## A crystal with the wanted maximum gap near the Fermi level among bismuth-doped crystals

Goal: find which of 10 bismuth-doped crystals has a maximum gap near the Fermi level of 1.023 eV, within 0.060 eV. Candidates are calculated one at a time with r2SCAN in VASP 6.6.1.

The table lists the distance to the site's neighbours of each candidate as obtained in earlier calculations.

| candidate | crystal structure | defect | mean distance to neighbours (Å) |
|---|---|---|---|
| Hf2CN4 | P-3m1 | Bi-doped, cell of 28 atoms | 2.237 |
| TiSn3SeS7 | Cm | Bi-doped, cell of 24 atoms | 2.719 |
| CdAs2 | I4_122 | Bi-doped, cell of 24 atoms | 2.835 |
| Sn2PbTeSe2 | P2_1 | Bi-doped, cell of 24 atoms | 3.219 |
| HfVO4 | Pmn2_1 | Bi-doped, cell of 24 atoms | 2.292 |
| Zn2BeCd3S6 | P3m1 | Bi-doped, cell of 36 atoms | 2.743 |
| TiZnO3 | R-3 | Bi-doped, cell of 40 atoms | 2.225 |
| NaAlTeS | Pmm2 | Bi-doped, cell of 32 atoms | 2.690 |
| Ag3AsS4 | Pmn2_1 | Bi-doped, cell of 32 atoms | 2.498 |
| SiS2 | P2_1/c | Bi-doped, cell of 36 atoms | 2.613 |

The choice is guided by earlier results for bismuth-doped crystals: there, a larger distance to the site's neighbours mostly means a smaller maximum gap near the Fermi level. The first candidate is Bi-doped Sn2PbTeSe2, with a maximum gap near the Fermi level of 0.412 eV. The result is below the target, so the next candidate has a smaller distance to the site's neighbours. Bi-doped CdAs2, at 2.835 Å, gives 0.491 eV. The value falls short, so we choose a smaller distance to the site's neighbours. Bi-doped SiS2, with 2.613 Å, gives 1.959 eV. A straight line through the last two results puts the target at a distance to the site's neighbours of about 2.755 Å. Of the remaining candidates, Bi-doped Zn2BeCd3S6 comes nearest (2.743 Å) and gives 1.592 eV. The search has ended without a match. The results so far and the search rule put the wanted distance to the site's neighbours between 2.743 Å and 2.835 Å, but no untried candidate falls in that range. The closest result came from Bi-doped CdAs2, with 0.491 eV.